Finding the pressure at which Zr2N2O (I4/mmm) reaches the wanted lattice parameter a

Using LDA in CP2K 2026.2, I looked for the pressure that brings the lattice parameter a of Zr2N2O (I4/mmm) to 3.9425 Å, to within 0.0020 Å. Keep in mind that we can run it at 0, 1.5, 3 and 4.5 GPa, and at no other setting.

The first run was at 0 GPa, with a result of 3.9560 Å. The value so far is too high. Since pressure usually shortens the lattice parameters, the next setting belongs on the side that corrects this, so I tried 1.5 GPa, which gives 3.9412 Å. This result is close enough to 3.9425 Å, so no further runs are needed. The search took two runs in total.